**Number of layers needed for a given minimum direct gap of CdCl2 (R-3m)**

The question is at which number of layers the minimum direct gap of CdCl2 (R-3m) reaches 3.49 eV, within 0.02 eV. Calculations with LDA in Quantum ESPRESSO answer it. The structures used here come from an earlier relaxation with r2SCAN+D3(BJ). Runs are available only at 1, 2, 3 and 5 layers.

At 5 layers, the first run gives 3.30 eV. The starting setting was the most extreme one available. Its value fell short of the target. Settings on the far side do not exist, so the search moved the other way. With 3 layers, the value is 3.38 eV. The value moved toward the target but fell short. So the next run goes further, to 1 layer. It gives 3.72 eV. The target falls between the values at 1 layer and 3 layers. A run at 2 layers gives 3.48 eV. This value lies close enough to the target of 3.49 eV. The search is complete.